Problem: at which pressure does the volume per atom of Cs2InAuBr6 (Fm-3m) reach 32.7 Å³, within 0.1 Å³? Calculations with PBE in Quantum ESPRESSO answer this. Runs can be done only at 0, 0.5, 1 and 2 GPa.

The first run, at 0 GPa, gives 34.9 Å³. Known from physics: pressure lowers the volume per atom. With the current value too high, the search moves to 0.5 GPa and obtains 34.2 Å³. A straight line through the last two runs reaches the target at about 1.57 GPa. The nearest available setting is 2 GPa, which gives 32.7 Å³. This is within the tolerance, so the search ends here.